**Finding the pressure at which AlAs (zinc blende) reaches a wanted density**

This search targets a density of 3.65 g/cm³ (within 0.01 g/cm³) for AlAs (zinc blende), varying the pressure. All runs use PBE in CP2K. Runs can be performed at 0, 0.5, 1, 1.5 and 2 GPa, but not at any intermediate setting.

A first run at 2 GPa gives 3.70 g/cm³.

So far the value is too high. We know that pressure raises the density, so the search continues with 1.5 GPa and obtains 3.67 g/cm³.

A straight line through the last two runs reaches the target at about 1.17 GPa. The nearest available setting, 1 GPa, gives 3.65 g/cm³.

That result meets the target of 3.65 g/cm³ within the tolerance, and we stop after three runs.